For GaInTeSe (R3m), we search for the biaxial strain in the (0001) plane that gives a density of 5.60 g/cm³, with a tolerance of 0.02 g/cm³. The calculations use PET-OMat-S+D3(BJ) in UPET. Calculations are limited to this set: -2.4, -1.2, 0, +1.2 and +2.4 %.

Starting at 0 %, we obtain 5.51 g/cm³.

We know that stretching a crystal usually lowers its density. With the current value too low, that points towards -1.2 %, and the run there gives 5.61 g/cm³.

This value is close enough to the target, and we stop after two runs.

Between the runs, an interpolation puts exactly 5.60 g/cm³ at roughly -1.08 %.